**The strain normal to the plane of NbIr2BiS8 (Pmn2_1) as a function of biaxial strain in the (001) plane**

For NbIr2BiS8 (Pmn2_1), we seek the biaxial strain in the (001) plane at which the strain normal to the plane comes to 0.8 % within 0.2 %, using PBE+D3(BJ) calculations in the unnamed plane-wave code. Calculations are available only at -2, -1, +1 and +2 %, so the answer must be chosen from these settings.

The first run, at +2 %, gives -2.4 %.

Because a crystal that is stretched in a plane usually gets thinner across it, a value that is too low calls for a move to -1 %. That setting gives 0.9 %.

The target of 0.8 % is thereby reached within the tolerance, after two runs in total.